A search for a target mean nearest-neighbour distance of Ba2NaLiH6 (Fm-3m) by adjusting the share of Ba replaced by Sr

Calculations with PBE in GPAW 26.7.0 are used to find the share of Ba replaced by Sr at which Ba2NaLiH6 (Fm-3m) has a mean nearest-neighbour distance of 2.092 Å, to within 0.005 Å. At settings other than 0, 25, 50, 75 and 100 %, no runs could be done.

At 25 %, the first calculation gives 2.140 Å. Because the value is too high and one run gives no direction, a second calculation is done at 50 %. The result is 2.127 Å. The direction was right, but the step was too small. A run further on, at 100 %, gives 2.079 Å. From a straight line through the last two runs, the target should be reached near 86 %. The run at 75 %, the nearest available setting, gives 2.095 Å. This meets the target within the tolerance, which ended the search.